The target is a substitution energy of -1.418 eV, with a tolerance of 0.100 eV. We compute candidates from 17 aluminium-doped crystals one after the other, using r2SCAN in the unnamed code. We take the change in volume per atom of each candidate from earlier calculations and collect it in the table below.

```json
[
  {"candidate": "KNi2Se2", "crystal structure": "I4/mmm", "defect": "Al-doped, cell of 25 atoms", "change in volume (%)": 1.48},
  {"candidate": "Ti3SiC2", "crystal structure": "P6_3/mmc", "defect": "Al-doped, cell of 48 atoms", "change in volume (%)": 0.61},
  {"candidate": "Nb", "crystal structure": "bcc", "defect": "Al-doped, cell of 32 atoms", "change in volume (%)": -0.59},
  {"candidate": "ZnSiN2", "crystal structure": "I-42d", "defect": "Al-doped, cell of 32 atoms", "change in volume (%)": -0.13},
  {"candidate": "YScSi2O7", "crystal structure": "C2", "defect": "Al-doped, cell of 33 atoms", "change in volume (%)": 1.65},
  {"candidate": "NiCu2SnSe4", "crystal structure": "I-4", "defect": "Al-doped, cell of 32 atoms", "change in volume (%)": -1.64},
  {"candidate": "SiGe4SnN8", "crystal structure": "I-4", "defect": "Al-doped, cell of 28 atoms", "change in volume (%)": 0.25},
  {"candidate": "CdCu2SnSe4", "crystal structure": "I-42m", "defect": "Al-doped, cell of 32 atoms", "change in volume (%)": -1.82},
  {"candidate": "ScAgGe", "crystal structure": "P-62m", "defect": "Al-doped, cell of 54 atoms", "change in volume (%)": 0.06},
  {"candidate": "TaW2C", "crystal structure": "R-3m", "defect": "Al-doped, cell of 28 atoms", "change in volume (%)": -0.89},
  {"candidate": "MoSiSn", "crystal structure": "P3_212", "defect": "Al-doped, cell of 27 atoms", "change in volume (%)": -1.37},
  {"candidate": "ThRh2Si2", "crystal structure": "I4/mmm", "defect": "Al-doped, cell of 25 atoms", "change in volume (%)": 0.82},
  {"candidate": "CoSn2", "crystal structure": "I4/mcm", "defect": "Al-doped, cell of 24 atoms", "change in volume (%)": -1.55},
  {"candidate": "FeCoNi2B4", "crystal structure": "Pm", "defect": "Al-doped, cell of 32 atoms", "change in volume (%)": 1.70},
  {"candidate": "YGaO3", "crystal structure": "Pnma", "defect": "Al-doped, cell of 40 atoms", "change in volume (%)": -0.86},
  {"candidate": "ZrTiSi2Ge2", "crystal structure": "C2", "defect": "Al-doped, cell of 36 atoms", "change in volume (%)": 0.50},
  {"candidate": "Ga2Mo2C", "crystal structure": "P6_3/mmc", "defect": "Al-doped, cell of 40 atoms", "change in volume (%)": -0.06}
]
```

The choice follows a trend seen in earlier results for aluminium-doped crystals. Those with a larger change in volume per atom mostly also have a higher substitution energy.

We start with Al-doped ZnSiN2. The calculation gives 0.514 eV. Too high. Next comes Al-doped CdCu2SnSe4, with a smaller change in volume per atom of -1.82 %. We obtain -1.321 eV. This crystal matches the target of -1.418 eV, and the search stops after two runs.